This section records a search for the shear strain between [110] and [001] at which the minimum direct gap of BP (zinc blende) equals 2.607 eV to within 0.050 eV. All runs used GFN1-xTB in tblite. I can only run the calculation at the following settings: 0, +1.5, +3 and +4.5 %.

The first run, at 0 %, gives 3.184 eV. At the extreme setting used first, the result was too high. I therefore turned to the remaining side and ran +3 %, which gives 2.771 eV.

Taking the last two runs and joining them by a straight line gives about +4.2 % for the target. Running +4.5 %, the closest available, gives 2.496 eV. No available setting meets the target. The results for the neighbouring settings +3 % and +4.5 % enclose 2.607 eV, yet both fall outside the tolerance. I list +4.5 % as the closest, with 2.496 eV, and linear interpolation between the two gives about +3.9 %.